# Picking a crystal by its mean nearest-neighbour distance among crystals that contain gallium

Take 10 crystals that contain gallium. We're looking for a mean nearest-neighbour distance of 2.66 Å, to within 0.03 Å. We compute one candidate at a time, with PBEsol in VASP. The table lists the mean atomic mass for each candidate. We have those numbers already.

```
candidate,structure,mean atomic mass (u)
GaB2SbN2,P3m1,40
VGaO4,C2/m,31
MgGa6Fe6,P6/mmm,60
GaFeCo2,Heusler,61
SrGaGeH,P3m1,58
Al2Ga2AsPN2,Pm,41
CrGa4,Immm,66
Ga3As2P,Pmm2,65
AlGaIn4Sb6,Cm,107
Sc2GaInSe6,R3,75
```

Earlier results on crystals that contain gallium tell us something. Mean atomic masses and mean nearest-neighbour distances mostly rise together there. A higher mean atomic mass points to a larger mean nearest-neighbour distance. That guides the search.

For CrGa4, the mean nearest-neighbour distance is 2.45 Å. That's our starting point. Too low. So next we want a higher mean atomic mass. That's Sc2GaInSe6, at 75 u. It gives 2.62 Å. That's below the target. We go for a higher mean atomic mass: AlGaIn4Sb6, with 107 u. Result: 2.73 Å. So the search ends without a match. From what we have seen, and from the rule we used, the right crystal would have its mean atomic mass between 75 u and 107 u. No remaining candidate has that. The closest was Sc2GaInSe6, with 2.62 Å.